At which strain along [11-20] under uniaxial stress does the minimum direct gap of Mg3Sb2 (P-3m1) come to 1.806 eV, within 0.004 eV? We answer this with r2SCAN calculations in GPAW. Only the following settings can be computed: -2, -1, 0, +1 and +2 %.

The search begins at 0 %. This gives 1.789 eV. Too low. A single run cannot show the direction. The next run is at -2 %. It yields 1.803 eV. The target of 1.806 eV is met within the tolerance. The search stops here.